This search finds the pressure for which LaSc2AlO6 (R3) reaches a lattice parameter a of 5.307 Å, with a tolerance of 0.005 Å. Runs use MACE-MPA-0 in MACE. Permitted settings for the runs are 0, 3, 6, 9 and 12 GPa. Intermediate values are not available.

A first calculation at 3 GPa yields 5.378 Å. Pressure usually shortens the lattice parameters. As the value is too high, 9 GPa is the next setting to try. It gives 5.328 Å. A straight-line estimate gives about 11.5 GPa. The nearest setting, 12 GPa, yields 5.305 Å. This is close enough to 5.307 Å. The search is complete.